Searching crystals of space group I4mm for a target formation energy

Target: a formation energy of -0.787 eV/atom ± 0.040 eV/atom, among 8 crystals of space group I4mm. Each formation energy is calculated individually with PBEsol in SIESTA. Earlier calculations give the following values of mean nearest-neighbour distance for the candidates.

```
candidate      mean nearest-neighbour distance (Å)
SrCuPbO4                                    2.0728
BaCuPbO4                                    2.1180
BaNi2AsP                                    2.4795
CaCuPbO4                                    2.0332
ScZr2HfCu4Si8                               2.5326
Nb3RuCN2                                    2.1362
ZrW3Si7Ge                                   2.6412
WSnO5                                       1.8622
```

Earlier results for crystals of space group I4mm show that those with a larger mean nearest-neighbour distance mostly have a higher formation energy. This guides the choice of the next candidate.

We start with CaCuPbO4. Its formation energy comes out as -1.510 eV/atom.

Below the target, so the search turns to a larger mean nearest-neighbour distance. ScZr2HfCu4Si8, at 2.5326 Å, yields -0.562 eV/atom.

A straight line through the last two results puts the target at a mean nearest-neighbour distance of about 2.4141 Å. Of the remaining candidates, BaNi2AsP comes nearest (2.4795 Å) and gives -0.772 eV/atom.

This is the crystal the search was looking for.